The task is to find which of 10 crystals of space group P-6m2 that contain oxygen has a bulk modulus of 145 GPa, within 2 GPa. The bulk modulus is calculated for one candidate at a time, with SevenNet-l3i5 in SevenNet.

Earlier calculations give the mean nearest-neighbour distance for every candidate. They are listed below.

```
candidate  mean nearest-neighbour distance (Å)
Al2TlCuO4                                1.972
ScGaIn2O6                                2.058
Y2AlGaO6                                 1.980
MgCuO2                                   2.042
Na2NbZnO4                                2.051
Sc2CdSnO6                                2.066
ScGaCu2O4                                1.907
Al2CuHgO4                                1.960
Ti2S2O                                   2.244
In2CO                                    2.256
```

Among crystals of space group P-6m2 that contain oxygen, a larger mean nearest-neighbour distance mostly goes with a lower bulk modulus. The search uses this to pick candidates.

1. A first calculation for Na2NbZnO4 yields a bulk modulus of 62 GPa.
2. The value is below the target. The next candidate should have a smaller mean nearest-neighbour distance. Al2CuHgO4 has 1.960 Å, and it gives 134 GPa.
3. The result is too low. So the search turns to a smaller mean nearest-neighbour distance. The choice is ScGaCu2O4, at 1.907 Å. Its result is 144 GPa.

This value is close enough to the target. No further crystal is checked.